The task was to find which of 10 crystals that contain cadmium has a Debye temperature of 320.41 K, within 6.00 K. The Debye temperature was calculated for one candidate at a time with PBE in GPAW.

The table below records the volume per atom of each candidate, as obtained in earlier calculations.

```
candidate      structure  volume per atom (Å³)
CsCdIF2             Pmmm                  27.7
ZnCd2SeS2           P3m1                  25.1
Cd2HgTe3            Imm2                  36.1
Li6CdCl8           Fm-3m                  19.0
Cd2SnO4           spinel                  14.3
Na2Li4CdCl8       I4/mmm                  21.0
CdSe         zinc blende                  29.6
Cd2SeS              P3m1                  27.7
Cd2HgSeS2           P3m1                  27.5
MgCd3Te2Se2         P3m1                  32.3
```

The candidates were ordered using a trend found in earlier results for crystals that contain cadmium: those with a larger volume per atom mostly had a lower Debye temperature.

Cd2SeS was calculated first. Its Debye temperature came out at 197.58 K. To bring the value up, a smaller volume per atom was needed. Li6CdCl8, at 19.0 Å³, was calculated and returned 308.63 K. Too low. The next candidate, Cd2SnO4, had a smaller volume per atom (14.3 Å³) and gave 317.11 K. This crystal matched the requirement, and the search ended after three runs.